This search covers 10 crystals of two elements. The goal is a maximum atomic spin moment of 2.59 μB, within 0.07 μB. Candidates are calculated one at a time with PBEsol in SIESTA. The crystal structures were relaxed beforehand with PBE. The density of states near the Fermi level of each candidate was calculated earlier. The next table gives these values.

| candidate | structure | DOS within 0.2 eV of the Fermi level (states/eV per atom) |
|---|---|---|
| Fe2Ni3 | I4/mmm | 1.005 |
| Co3Pd | R-3m | 1.156 |
| Ni3Pt | C2/m | 1.633 |
| CoCu | WC type | 1.052 |
| FeNi | P4mm | 0.755 |
| NiPd | R-3m | 1.693 |
| TiCo3 | I4/mmm | 1.267 |
| Fe7Ni | Im-3m | 0.840 |
| CoPd | WC type | 1.076 |
| CoPd | R-3m | 1.153 |

Earlier data on crystals of two elements help here. In these, the maximum atomic spin moment is mostly smaller where the density of states near the Fermi level is higher. This tells us which candidate to try.

First comes Ni3Pt. The calculated maximum atomic spin moment is 0.71 μB.

Too low. We move to a lower density of states near the Fermi level and choose Fe7Ni (0.840 states/eV per atom). The result is 2.63 μB.

The tolerance is met. We have found the crystal we were looking for.